I am searching 12 crystals of space group C2 for a band gap of 1.906 eV, within 0.200 eV, calculating one candidate at a time with r2SCAN in the unnamed code.

Listing the mean nearest-neighbour distance of each candidate, taken from calculations done before:

```
candidate       mean nearest-neighbour distance (Å)
Si2GeCO8                                      1.531
Si3CO8                                        1.516
Al4GaIn5Sb8As2                                2.667
Al2Ga3InP6                                    2.378
Si5Ge6Sn                                      2.415
Li2Ga2SeS3                                    2.335
Cu4AuSn                                       2.626
ZrTiSi2Ge2                                    2.638
In2Ag2TeSe3                                   2.648
Li2Nb2N3F3                                    1.891
Al2Ag2TeSe3                                   2.494
Ga2Ag2TeSe3                                   2.508
```

Among crystals of space group C2, a larger mean nearest-neighbour distance has mostly gone with a smaller band gap in earlier results, so I let that guide the choice. For Al2Ag2TeSe3, the first candidate, the result is 1.693 eV. The result is below the target, so I picked Si5Ge6Sn, with a smaller mean nearest-neighbour distance of 2.415 Å. Result: 0.695 eV. The result for Si5Ge6Sn moved away from the target, against the rule of thumb, so the mean nearest-neighbour distance is not all that counts. To bring the value up I chose Li2Ga2SeS3, whose mean nearest-neighbour distance of 2.335 Å is smaller. Its result is 3.351 eV. The last two results point, along a straight line, to a mean nearest-neighbour distance near 2.379 Å. I ran Al2Ga3InP6, whose mean nearest-neighbour distance is 2.378 Å, and got 1.875 eV. Good enough: this crystal meets the target, and it took four runs.